### Search for the strain along [010] under uniaxial stress that gives BaSrHfSnO6 (Pmmm) the wanted minimum direct gap

At which strain along [010] under uniaxial stress does the minimum direct gap of BaSrHfSnO6 (Pmmm) reach 5.481 eV, within 0.010 eV? This was determined with HSE06@PBE calculations in GPAW. Prior to computing the properties, each structure was relaxed with r2SCAN. Runs are restricted to -1.6, -0.8, 0, +0.8 and +1.6 %.

The first run, at 0 %, gives 5.388 eV.

With the result too low and no direction yet known, a second calculation at +0.8 % gives 5.329 eV.

A linear estimate from the last two points puts the target near -1.26 %, so the next run is at -1.6 %, the closest available setting. It yields 5.478 eV.

Since this is within the tolerance, no further runs are needed, and the search is complete after three runs.